Which of 9 crystals of space group Fm-3m has an elastic constant C44 of 79.0 GPa, within 3.0 GPa? The elastic constant C44 is calculated with MACE-MPA-0 in MACE 0.3.16, one candidate at a time.

Earlier calculations give the following formation energy for each of the candidates.

| candidate | formation energy (eV/atom) |
|---|---|
| Ba2AlOsO6 | −2.377 |
| Ba2AlSbO6 | −2.573 |
| SrRu2PbO6 | −1.458 |
| TiTaPb2O6 | −2.353 |
| Sr2HfSiO6 | −3.266 |
| Ca2LiOsO6 | −2.101 |
| La2ScAlO6 | −3.497 |
| Ba2HfRuO6 | −2.716 |
| Ba2AlRuO6 | −2.361 |

Since earlier results for crystals of space group Fm-3m show that those with a higher formation energy mostly have a lower elastic constant C44, the formation energy of each candidate offered a guide to where its elastic constant C44 would lie.

Starting with Ca2LiOsO6, the calculation gives 43.7 GPa. The result lies below the target. The next candidate therefore has a lower formation energy: Ba2HfRuO6, at −2.716 eV/atom, which gives 80.1 GPa. This is the crystal sought, since its result meets the target of 79.0 GPa.